At which biaxial strain in the (001) plane does the density of TiWO5 (Pmc2_1) reach 4.613 g/cm³, within 0.010 g/cm³? We answer this with calculations using PBE in VASP 6.6.1. Runs are available at -2, -1, 0, +1 and +2 % and at no other settings.

Starting at 0 %, the calculation returns 4.461 g/cm³. The value so far is too low. We know that stretching a crystal usually lowers its density, so the next setting to try is −1 %. It gives 4.538 g/cm³. The straight line through our last two points crosses the target near −2.0 %. Running at −2 %, the closest setting, gives 4.610 g/cm³. This lies within the tolerance, so we are done.